Calculations with PBEsol in GPAW 26.7.0 were used to determine the share of Ti replaced by W at which Ti3VO8 (Cm) attains a formation energy of −2.630 eV/atom, within 0.050 eV/atom. Within this study, runs can be made at 0, 33.3, 66.7 and 100 % and at no other setting.

Our initial setting of 100 % gives −1.949 eV/atom.

66.7 % was tried next, because the first run, made at the end of the range of settings, gave a value that was too high and left candidates on one side only. It gave −2.304 eV/atom.

A straight line through the last two runs reaches the target at about 36 %. The nearest available setting, 33.3 %, gives −2.598 eV/atom.

This lies within the tolerance, and the search for −2.630 eV/atom ended after three runs.